# The quasiparticle mass enhancement across crystals that contain aluminium: a search for one value

Using PBEsol+DMFT in w2dynamics 1.1.5 on the bands of Quantum ESPRESSO 7.5, we calculate the quasiparticle mass enhancement of 14 crystals that contain aluminium one at a time until one reaches 4.293, within 0.100. PBEsol supplies the relaxed structures on which these calculations rest. The calculations assume a paramagnet at 600 K. The next table collects the maximum instantaneous d-shell moment for each candidate, as found in earlier calculations.

| candidate | structure | max. instantaneous moment of a d shell (μB) |
|---|---|---|
| AlCo3Ni4 | P2/m | 1.60 |
| AlGaFe3 | R-3m | 2.06 |
| Zr3Al3Ag2Pd | P-62m | 0.78 |
| Ti2Al5Co | P4/mmm | 1.65 |
| Al3Pd5 | Cmmm | 0.69 |
| MnAl | CsCl type | 2.57 |
| Al2Co5 | R-3m | 1.79 |
| Mn6AlGa | P4/mmm | 2.45 |
| Al5Co4Pt | P4/mmm | 1.32 |
| Mn3Al | P6_3/mmc | 2.38 |
| Al2Mo5 | R-3m | 1.76 |
| Al3Fe4Ni | Cmmm | 1.82 |
| V2ZnAl5 | Cmmm | 1.93 |
| AlFe | CsCl type | 1.73 |

Among crystals that contain aluminium, a larger maximum instantaneous d-shell moment mostly goes with a larger quasiparticle mass enhancement, according to earlier results. This guides our next pick. We begin the search with Ti2Al5Co and obtain 1.446. Since the value lies below the target, we move to a larger maximum instantaneous d-shell moment and take MnAl, at 2.57 μB. It yields 4.317. With this crystal the search is complete after two runs, since it is the one we are looking for.